**WMo3Se8 (P-6m2): volume per atom controlled by strain along [1-100] under uniaxial stress**

The aim was to find the strain along [1-100] under uniaxial stress for which the volume per atom of WMo3Se8 (P-6m2) equals 19.89 Å³ within 0.01 Å³. All runs used PBE+D3(BJ) in the unnamed plane-wave code. Calculations are available only at the following settings: -1, -0.5, 0, +0.5 and +1 %.

The first setting, 0 %, gives a value of 19.76 Å³.

Because stretching a crystal usually gives it more volume, a value that is too low indicates on which side the target lies. The next run was therefore made at +0.5 % and yielded 19.83 Å³.

A straight line through the last two runs reaches the target at about +0.93 %. The nearest available setting, +1 %, gives 19.89 Å³.

This agrees with the target of 19.89 Å³ within the tolerance, and the search ends after three runs.

The table below summarizes all runs described above, in chronological order.

| strain (%) | volume per atom (Å³) |
|---|---|
| 0 | 19.76 |
| 0.5 | 19.83 |
| 1 | 19.89 |